### Finding a crystal with a chosen band gap among crystals that contain germanium

Candidates are calculated one after another until one has a band gap of 1.05 eV, within 0.10 eV. The pool holds 12 crystals that contain germanium. The method is HSE06 in VASP 6.6.1. The structures used here come from an earlier relaxation with PBE. The following table lists each candidate with its mean atomic mass.

| candidate | structure | mean atomic mass (u) |
|---|---|---|
| Ge2Sn2TeSe3 | Cm | 93.40 |
| WSi2GeO8 | Pm | 36.72 |
| ZrHfGe2O8 | I-4 | 45.25 |
| TiGe2SnO6 | R3m | 40.78 |
| SiGe2 | Pmn2_1 | 57.78 |
| GeO2 | P4_2/mnm | 34.88 |
| EuGeN2 | P3m1 | 63.15 |
| Si3Ge7 | R3m | 59.27 |
| Ge5Te3SeS | I4mm | 85.70 |
| Si2GePbN4O2 | P1 | 42.40 |
| Si2GeC3 | P6_3mc | 27.47 |
| Si11Ge | Pmm2 | 31.80 |

For crystals that contain germanium, the mean atomic mass and the band gap tend to move in opposite directions. A higher mean atomic mass usually means a smaller band gap. The search uses this pattern.

For ZrHfGe2O8, the first candidate, the band gap is 5.73 eV.

This is above the target. The next candidate should have a higher mean atomic mass. The choice is Ge2Sn2TeSe3 (93.40 u), which gives 0.29 eV.

The linear estimate from the last two results is a mean atomic mass of roughly 86.67 u. Ge5Te3SeS, with 85.70 u, is the closest of those left, and its result is 0.59 eV.

The result falls short. Next comes EuGeN2, with a lower mean atomic mass of 63.15 u. The calculation gives 0.00 eV.

The result for EuGeN2 moved away from the target. This runs against the rule of thumb. So the mean atomic mass is not all that counts. The search goes on. A result that is too low calls for a lower mean atomic mass. The candidate SiGe2 has 57.78 u. It yields 1.09 eV.

This crystal is the one that was looked for.